Which of 16 crystals that contain oxygen has a volume per atom of 12.7 Å³, within 0.2 Å³? The volume per atom is calculated with PET-OMat-S in UPET, one candidate at a time. The table lists the mean atomic mass of each candidate, which is already known.

| candidate | structure | mean atomic mass (u) |
|---|---|---|
| CdCu3O4 | Cm | 46 |
| Ti2NbVO8 | C222 | 31 |
| Mg3CuO4 | Pm-3m | 25 |
| WMoP2O10 | P4mm | 36 |
| Ga3InO6 | R3 | 42 |
| SiO2 | Pbca | 20 |
| AlGa3O6 | R3 | 33 |
| BaNbCrPbO6 | F-43m | 59 |
| IrWO5 | Amm2 | 65 |
| ZrFe2O4 | spinel | 38 |
| Ba2TiNbO6 | P4/mmm | 51 |
| Co2PbAs2H2O10 | C2/m | 37 |
| LiNbTeO6 | R3 | 36 |
| AlHO2 | Pmn2_1 | 15 |
| Ti2O3 | P-31c | 29 |
| TiWO4 | Imm2 | 49 |

Earlier results for crystals that contain oxygen show that those with a higher mean atomic mass mostly have a larger volume per atom, and this guides the choice. The search begins with WMoP2O10, which gives 12.1 Å³. ZrFe2O4 follows, as its mean atomic mass of 38 u is higher and the last result was too low. The result is 12.6 Å³. This is within the tolerance of the target, so this crystal is the one sought.